### Screening of crystals that contain sulfur for a target minimum direct gap

One of 13 crystals that contain sulfur is to be identified whose minimum direct gap comes to 2.044 eV, within 0.070 eV. The candidates are calculated in turn with PBEsol in SIESTA 5.4.2. All calculations use structures relaxed beforehand with HSE06. The table below gives the known mean atomic mass of every candidate.

| candidate | mean atomic mass (u) |
|---|---|
| GaAg2BS4 (I-4) | 53.1 |
| AlGaTeS2 (Pmm2) | 57.7 |
| Zn4CdSe3S2 (R3m) | 67.5 |
| ScInS2 (P6_3/mmc) | 56.0 |
| ZrSnS4 (P-4m2) | 56.4 |
| Zr2Hf2SeS7 (Cm) | 70.2 |
| Mg6Se5S (C2/m) | 47.7 |
| GaInCu2S4 (I-42m) | 55.0 |
| Cu2SiS3 (Cmc2_1) | 41.9 |
| InAg2BS4 (I-4) | 58.7 |
| MgZn2CdS4 (I-42m) | 49.5 |
| RhSbS (P2_13) | 85.6 |
| ScAgSeS (R3m) | 66.0 |

Earlier results for crystals that contain sulfur show that those with a higher mean atomic mass mostly have a smaller minimum direct gap. This guides the choice of the next candidate.

Starting with ScInS2, one obtains 1.375 eV. The result falls short of the target. The next candidate is therefore Mg6Se5S, whose mean atomic mass is lower at 47.7 u. Its result is 2.015 eV. The crystal thus meets the target of 2.044 eV, and no further candidate is examined.